Matching a target ionisation energy within a set of films that contain antimony

Sequential PBEsol calculations in SIESTA 5.4.2 are used to identify, among 11 films that contain antimony, a crystal with an ionisation energy of 4.741 eV within 0.020 eV. Geometries were taken from a preceding PBE relaxation.

Previously calculated band gaps for all candidates are as follows.

```
candidate,crystal structure,film,band gap (eV)
ZnSiSb2(11-20),R3m,4.3 Å,0.70
Ga5SbAs4(11-20),R3m,8.3 Å,1.00
Al2GaIn2Sb5(100),Imm2,6.8 Å,0.27
KSbO3(11-20),R-3,5.5 Å,2.35
AlIn2Sb2As(11-20),P3m1,6.7 Å,0.29
AlGa2Sb3(11-20),P3m1,4.4 Å,1.18
Ge2BiSbTe5(010),Cm,6.2 Å,0.82
Al2Ga3SbN6(100),–,"10 Å, Sb at the surface",2.20
AlGa4SbAs4(100),Imm2,8.3 Å,0.85
Al3InSb2P2(010),Cm,4.2 Å,1.75
In3SbAs2(100),Imm2,8.9 Å,0.83
```

Previous results for films that contain antimony establish a tendency for the ionisation energy to be higher where the band gap is larger. The search makes use of this.

The search starts with Al2GaIn2Sb5(100): 4.711 eV. The result is too low. Next is a crystal with a larger band gap: ZnSiSb2(11-20), with 0.70 eV. It gives 4.969 eV. Linear estimate: band gap of about 0.32 eV. Among the remaining candidates, AlIn2Sb2As(11-20) (0.29 eV) is nearest and yields 4.751 eV. The crystal therefore matches the target of 4.741 eV within tolerance, after three runs.